Using Quantum ESPRESSO and PBEsol, we sought the strain along [001] under uniaxial stress at which the volume per atom of BaSrHf2O6 (P4/mmm) comes to 14.303 Å³, with a tolerance of 0.020 Å³. No setting other than -2, -1, 0, +1 and +2 % can be run.

Starting at 0 %, we obtain 14.123 Å³. With the value too low and given that stretching a crystal usually gives it more volume, the search continues at +1 %: 14.213 Å³. A linear estimate from the last two runs puts the target at about +2.0 %, so we run the closest setting, +2 %, and get 14.304 Å³. That matches 14.303 Å³ within tolerance, so the search stops here, after three runs.